# Search of indium-doped crystals that contain carbon by substitution energy

Goal: a substitution energy of 0.950 eV, within 0.200 eV. Candidates: 11 indium-doped crystals that contain carbon. Method: r2SCAN in the unnamed code, one candidate per run.

The table below gives the distance to the site's neighbours for each candidate. The values come from earlier calculations.

```
candidate   crystal structure                      defect  mean distance to neighbours (Å)
MgCN2                    R-3m  In-doped, cell of 64 atoms                           2.3841
Y3Ti3Al2C2               P4mm  In-doped, cell of 30 atoms                           3.1896
TaSiC2                   P3m1  In-doped, cell of 48 atoms                           2.1710
TaC                 rock salt  In-doped, cell of 54 atoms                           2.2972
Si6GeC5                  Pmm2  In-doped, cell of 48 atoms                           2.1872
CuBC4N4                 P-43m  In-doped, cell of 40 atoms                           2.0709
Si8GeC7                    Pm  In-doped, cell of 32 atoms                           2.1900
Si9GeC2                    Cm  In-doped, cell of 24 atoms                           2.1747
Si7C                     Pmm2  In-doped, cell of 32 atoms                           2.5415
SiC                    P6_3mc  In-doped, cell of 32 atoms                           2.1194
SiGe6C                   P3m1  In-doped, cell of 32 atoms                           2.5274
```

For indium-doped crystals that contain carbon, those with a larger distance to the site's neighbours mostly have a lower substitution energy. This guides the choice. First candidate: In-doped SiC. Result: 4.503 eV. The result is above the target. We pick a crystal with a larger distance to the site's neighbours. This is In-doped Si7C, at 2.5415 Å. It gives 0.249 eV. The last two results give a straight line. The target lies at a distance to the site's neighbours of about 2.4719 Å. Of the candidates left, In-doped SiGe6C is closest (2.5274 Å). It gives 0.962 eV. This crystal fits. The search stops here.